Task: find, among 9 crystals of space group C2, a crystal whose band gap is 1.40 eV (tolerance 0.10 eV). Method: PW91, program: GPAW, one candidate per run. The geometries come from an earlier relaxation with PBE.

The candidates, with their known mean atomic mass:

\begin{tabular}{lr}
\hline
candidate & mean atomic mass (u) \\
\hline
CsCrP2Te7 & 103.64 \\
Si2SnO6 & 30.10 \\
Li2TaNbO6 & 38.37 \\
Si2SnS6 & 40.80 \\
Al3BiAs2O12 & 35.10 \\
HfTiSi2Ge2 & 71.30 \\
ZnAl2P2I2 & 62.16 \\
Na2TaNbO6 & 41.58 \\
Sb2AsPO10 & 36.39 \\
\hline
\end{tabular}

The choice is guided by earlier results for crystals of space group C2: in these, a higher mean atomic mass mostly comes with a smaller band gap.

1. For ZnAl2P2I2, the first candidate, the calculated band gap is 1.11 eV.
2. The last result is too low, so the next candidate has a lower mean atomic mass: Si2SnS6, with 40.80 u. It gives 1.40 eV.

The tolerance is met, and the search ends with this crystal.